Finding the pressure that gives Mg3Sb2 (P-3m1) the elastic constant C13 we want

Our task is to find the pressure at which Mg3Sb2 (P-3m1) has an elastic constant C13 of 30.2 GPa, within 0.6 GPa. We shall do this by running PET-OMAD-S calculations in UPET. We are limited to a fixed set of settings here, namely 0, 1, 2 and 3 GPa, so no other values can be chosen.

Our first calculation is at 3 GPa. The result is 35.5 GPa.

Our first run sat at one end of the range of settings, and the value it gave was too high. The only way forward is towards the other end, so we try 2 GPa next and obtain 30.4 GPa. This lies within the tolerance, so the search is finished after two runs.